### Finding the biaxial strain in the (0001) plane that gives Zr2Ti3N5 (R-3m) a chosen strain normal to the plane

The aim here is to find the biaxial strain in the (0001) plane that gives Zr2Ti3N5 (R-3m) a strain normal to the plane of -0.840 % within 0.080 %. All calculations were done with AM05 in SIESTA. Only -1, -0.5, +0.5 and +1 % can be used as settings.

A first run at -1 % results in 0.833 %. At this point the result was too high. It is known that a crystal that is stretched in a plane usually gets thinner across it, so the next run used +0.5 % and gave -0.403 %. Drawing a straight line through the two most recent results puts the target at roughly +1.03 %. The nearest setting I can use is +1 %. It gives -0.802 %. The value is within the tolerance, so the search was complete after three runs.